At which biaxial strain in the (001) plane does the minimum direct gap of MgZn5O6 (Cm) come to 2.720 eV, within 0.005 eV? We answer this with HSE06@PBE calculations in GPAW. Before these calculations, we relax the crystal structures with PBE. Runs are available at -1.6, -0.8, 0, +0.8 and +1.6 % and at no other setting.

The search begins at 0 %, which gives 2.815 eV. The result is too high. One point does not fix the direction, so we test −1.6 %, which yields 2.820 eV. The last step goes the wrong way, so we try +0.8 %, on the other side. It gives 2.778 eV. Since the last step goes the right way but stops short, we move on to +1.6 % and get 2.717 eV. The value is close enough to the target, so the search concludes after four runs. Exactly 2.720 eV would follow, by interpolation between the runs, at about +1.561 %.